The question is which of 11 crystals that contain indium has a band gap of 1.79 eV, within 0.06 eV. We calculate the band gap with HSE06@PBE in GPAW, one candidate at a time. Before these calculations, the structures had already been relaxed with LDA. Below is the mean atomic mass of each candidate, which is available before any of the new calculations.

| candidate | structure | mean atomic mass (u) |
|---|---|---|
| GaInP2 | Pmn2_1 | 61.6 |
| Y2InN3 | P-3m1 | 55.8 |
| In2Cd3SnO8 | Cm | 58.1 |
| Ga3InAs3P | Pm | 72.5 |
| Al4GaInN6 | P3m1 | 31.4 |
| Y3In5N8 | Cmm2 | 59.6 |
| NbInPb2O6 | P4/mmm | 71.8 |
| Li2InCl5 | I4/m | 38.2 |
| MgIn2GeO6 | P-6m2 | 42.3 |
| GaIn2P3 | P3m1 | 65.4 |
| InAlSb2 | P-4m2 | 96.3 |

A useful guide comes from earlier results for crystals that contain indium: where the mean atomic mass is higher, the band gap is mostly smaller. We started with Y3In5N8, which gives 2.06 eV. Too high. We therefore moved to a higher mean atomic mass and took GaIn2P3, with 65.4 u. It yields 1.46 eV. A linear estimate from the two most recent results gives a mean atomic mass of about 62.2 u. The nearest remaining crystal is GaInP2, with 61.6 u, and it gives 1.78 eV. The target is reached by GaInP2, at 1.78 eV. In total the search took three runs.